The task is to find the biaxial strain in the (100) plane at which MgZn2CdO4 (Pm) has a mean nearest-neighbour distance of 2.0342 Å, to within 0.0005 Å. I use PBE in VASP 6.6.1 for the runs. The available settings are 0, +1, +2 and +3 %. I cannot run the calculation at any other value.

At 0 %, the first calculation yields 2.0238 Å. The value so far is too low. Since stretching a crystal usually moves its atoms apart, I moved to +1 %, which gave 2.0273 Å.

Drawing a straight line through the last two points, I expect the target at about +3.0 %. The run at +3 %, the nearest setting, gives 2.0339 Å. That is within the tolerance, so the search stops here.